This search looked for the biaxial strain in the (0001) plane that brought the volume per atom of ZrNbN2 (P-6m2) to 11.341 Å³, with a tolerance of 0.020 Å³, using r2SCAN in VASP 6.6.1. The set of settings at which runs could be made was restricted to -1, -0.5, 0, +0.5 and +1 %.

A first calculation was made at 0 %. The result was 11.430 Å³.

The run left the value too high. As stretching a crystal usually gives it more volume, the setting was moved to -0.5 %, and the result was 11.344 Å³. This met the tolerance, and no further runs were needed. In total, two runs were made.